For Mg3Zn2Cd3S8 (C2/m), we look for the pressure that gives a volume per atom of 17.78 Å³ within 0.06 Å³. Each run is a calculation with PET-OMat-S in UPET. Each run must use one of the following settings: 0, 1.5, 3, 4.5 and 6 GPa.

The first run, at 0 GPa, gives 18.74 Å³. The value obtained so far is too high. Since pressure lowers the volume per atom, the next run uses 3 GPa, which gives 18.04 Å³.

According to a straight line through the last two points, the target lies at roughly 4.1 GPa. At 4.5 GPa, the nearest available setting, the value is 17.74 Å³. This agrees with the target of 17.78 Å³ within the tolerance, which concludes the search after three runs.